## Solution: choosing the biaxial strain in the (0001) plane that gives Ga3In3WO12 (R3) its wanted volume per atom

Question: which biaxial strain in the (0001) plane gives Ga3In3WO12 (R3) a volume per atom of 12.06 Å³, within 0.03 Å³? It is answered by runs with PET-OMat-S in UPET. Results can be obtained for -2, -1, 0, +1 and +2 %, and for no other settings.

A first calculation at 0 % yields 11.80 Å³. The value so far is too low. Since stretching a crystal usually gives it more volume, the next setting is +2 %, which gives 12.07 Å³. Here the result meets the target of 12.06 Å³ within the tolerance, and the search is finished.